**Crystals of four elements: screening for a target formation energy**

This entry records a search among 10 crystals of four elements for one with a formation energy of −1.0150 eV/atom, to within 0.0700 eV/atom. Candidates are calculated one after another using AM05 in SIESTA 5.4.2.

For each candidate, the mean nearest-neighbour distance is available from earlier work and is summarised here.

| candidate | mean nearest-neighbour distance (Å) |
|---|---|
| Ba2TaFeO6 (Fm-3m) | 2.1752 |
| Al2Ga3Sb3As2 (R3m) | 2.5605 |
| Ge4Te2SeS (C2/m) | 2.8041 |
| CoPt3SiGe3 (Pm) | 2.4122 |
| Ga4SbAsP2 (Cm) | 2.4266 |
| ZnCdSeS (R3m) | 2.4251 |
| Mg2ZrSnO6 (P4/mmm) | 2.1852 |
| Mg4AsNCl2 (I-4m2) | 2.3762 |
| Li2InRhO4 (P-3m1) | 1.8773 |
| TiVWN3 (Imm2) | 2.0586 |

In earlier work on crystals of four elements, crystals with a larger mean nearest-neighbour distance have mostly shown a higher formation energy. The next candidate is chosen with this in mind.

Starting with Al2Ga3Sb3As2, the result was −0.1966 eV/atom. Too high. Following the rule of thumb, Mg4AsNCl2 was chosen next for its smaller mean nearest-neighbour distance of 2.3762 Å, and it gave −0.9973 eV/atom. The result matches the target of −1.0150 eV/atom, so this is the crystal that was looked for. The search took two runs.